# Screening of crystals with the Heusler structure that contain iron for a given transverse speed of sound

Calculations with PET-OMat-S in UPET 0.3.1 are used to find which of 14 crystals with the Heusler structure that contain iron has a transverse speed of sound of 3.93 km/s to within 0.08 km/s, treating one candidate at a time. The following table gives, for each candidate, the volume per atom taken from earlier calculations.

| candidate | volume per atom (Å³) |
|---|---|
| FeRu2Pb | 15.9 |
| TmInFe2 | 17.2 |
| FeOs2Sn | 15.3 |
| VAlFe2 | 11.6 |
| ZrFe2Sn | 15.2 |
| MnAlFe2 | 11.5 |
| CrAlFe2 | 11.3 |
| MnFeRh2 | 13.9 |
| MnFe2Ge | 11.5 |
| Fe2CoRh | 12.6 |
| GaFeCo2 | 11.7 |
| AlFe2Si | 11.0 |
| TaAlFe2 | 12.9 |
| FeCo2Sn | 13.4 |

The choice of the next candidate is guided by earlier results for crystals with the Heusler structure that contain iron, in which a larger volume per atom is mostly accompanied by a lower transverse speed of sound. The first candidate is MnFeRh2, with a calculated transverse speed of sound of 2.96 km/s. Because the result lies below the target, the choice falls on a crystal with a smaller volume per atom, namely GaFeCo2 (11.7 Å³). The calculated value is 3.15 km/s. To bring the result up, a candidate with a smaller volume per atom is needed. The next calculation is for CrAlFe2, with a volume per atom of 11.3 Å³, and gives 3.91 km/s. With this result inside the tolerance, the search identifies this crystal as the one sought.